**Screening crystals of three elements by formation energy**

The question is which of 11 crystals of three elements has a formation energy of −1.74 eV/atom, within 0.09 eV/atom. The formation energy is calculated with r2SCAN in VASP, one candidate at a time. Previously calculated values of the volume per atom are shown below. Each row is one candidate.

| candidate | structure | volume per atom (Å³) |
|---|---|---|
| TaW2Mo | F-43m | 16.294 |
| GeC2O6 | C222 | 10.482 |
| SnPb4S5 | Immm | 26.258 |
| HfTiSi2 | P2_1/m | 15.896 |
| ZnCdTe2 | R3m | 31.827 |
| In5SbAs4 | I-4m2 | 29.789 |
| Zr6CN5 | C2/m | 12.244 |
| B3PN2 | I-4m2 | 7.667 |
| K2LiF6 | P-62m | 13.763 |
| TaInO4 | Cmc2_1 | 12.970 |
| Ti3SiO8 | Immm | 9.760 |

The choice of candidate relies on earlier results for crystals of three elements. In those results, the formation energy is mostly higher where the volume per atom is larger.

For Zr6CN5, the first candidate, the formation energy is −1.86 eV/atom. The last result is too low. A larger volume per atom should help, so TaInO4 (12.970 Å³) is calculated. It gives −2.51 eV/atom. The result for TaInO4 moved away from the target, against the rule of thumb. So the volume per atom is not all that counts. The search goes on. With the value below the target, we moved to TaW2Mo, whose volume per atom of 16.294 Å³ is larger, and found −0.11 eV/atom. By a straight line through the last two results, the target lies near a volume per atom of 14.036 Å³. The next candidate is K2LiF6, with 13.763 Å³. It gives −1.73 eV/atom. The search is complete after four runs. This crystal meets the target.